# Setting the pressure for a target Fermi velocity in GaNi2Ru (Heusler)

Calculations with PBE in Quantum ESPRESSO are used to find the pressure at which the Fermi velocity of GaNi2Ru (Heusler) comes to 1.638 ×10⁵ m/s, within 0.010 ×10⁵ m/s. The available runs cover 0, 4, 8 and 12 GPa and nothing in between.

Starting from 8 GPa, the calculation gives 1.584 ×10⁵ m/s. This falls short of the target, but with only one result the direction is unclear. A second run at 4 GPa gives 1.602 ×10⁵ m/s.

That step went the right way but not far enough, so the next run goes further, to 0 GPa. It gives 1.668 ×10⁵ m/s. None of the settings works. The target of 1.638 ×10⁵ m/s lies between the values from 0 GPa and 4 GPa, adjacent settings that both fall outside the tolerance. Of these, 0 GPa is closer, with 1.668 ×10⁵ m/s. Interpolating linearly, the target corresponds to about 1.8 GPa.